Which of 10 crystals of four elements has a density of 7.26 g/cm³, within 0.10 g/cm³? Candidates are calculated one at a time with RPBE using SIESTA.

The mean atomic mass is already known for each candidate. It is listed below.

```
candidate     structure  mean atomic mass (u)
SrCaAl4Si4         P2/m                  34.8
La3Ti2N3O4         Immm                  51.5
Zn2Hg2SeS3           Pm                  88.4
Cs2TaNbO6        P4/mmm                  63.6
BaSrTi2O6        P4/mmm                  41.7
CoIrRuW            Pmmm                 134.0
Al10Co2Cu2Ir       P4mm                  47.1
CoNiRuSi6          Imm2                  43.0
LuNi2B2C         I4/mmm                  54.3
Rb2CdHgF6         Fm-3m                  59.8
```

The choice of candidate relies on earlier results for crystals of four elements. In those results, the density is mostly higher where the mean atomic mass is higher.

Candidate one is SrCaAl4Si4. Its calculated density is 2.58 g/cm³. This is too low. So a crystal with a higher mean atomic mass is next: Cs2TaNbO6, with 63.6 u. It gives 7.28 g/cm³. This matches the target of 7.26 g/cm³ within the tolerance. The search ends with this crystal.